## Searching crystals that contain cobalt for a target net spin moment per atom outside the frozen 4f shells

The aim is to find which of 11 crystals that contain cobalt has a net spin moment per atom outside the frozen 4f shells of 0.251 μB to within 0.030 μB. Candidates are taken one at a time and calculated with PBE in VASP 6.6.1.

Earlier calculations provide the volume per atom of every candidate, as summarized in the following table.

| candidate | volume per atom (Å³) |
|---|---|
| Tb3Co4P4 (Pmmm) | 15.47 |
| NdCo12B6 (R-3m) | 10.02 |
| DyIn6Co6 (P6/mmm) | 17.00 |
| HoCo8NiSi2 (I4_1/amd) | 12.10 |
| Nd2Co3Ge5 (Ibam) | 17.15 |
| Tb3Co5Si (Imma) | 16.32 |
| PrCd4Co (Pmma) | 22.20 |
| Dy3CoBi5 (P6_3/mcm) | 27.03 |
| Tm5Mn6Co13C6 (P6/mmm) | 11.82 |
| Ho2Co2Si (Fdd2) | 17.61 |
| PrFe2Co2Ge2 (Pnnm) | 15.31 |

In crystals that contain cobalt, as earlier results show, the net spin moment per atom outside the frozen 4f shells mostly decreases as the volume per atom becomes larger. This served as our guide in the search.

For PrCd4Co, the first candidate, the calculated net spin moment per atom outside the frozen 4f shells is 0.000 μB. The result is below the target. We therefore pick Ho2Co2Si, whose volume per atom is smaller at 17.61 Å³, and obtain 0.000 μB. Since the value is too low, the next choice is PrFe2Co2Ge2, with a smaller volume per atom of 15.31 Å³. Its result is 0.989 μB. A straight-line estimate through the latest two results gives a volume per atom of about 17.03 Å³. Of the candidates not yet calculated, DyIn6Co6 lies nearest, at 17.00 Å³, and yields 0.000 μB. The next candidate is chosen with a straight line through the last two results, which meets the target at a volume per atom of about 16.57 Å³. This is closest to Tb3Co5Si (16.32 Å³), which gives 0.262 μB. This is within the tolerance of the target value, so this crystal is the one we wanted and no further candidates need to be checked.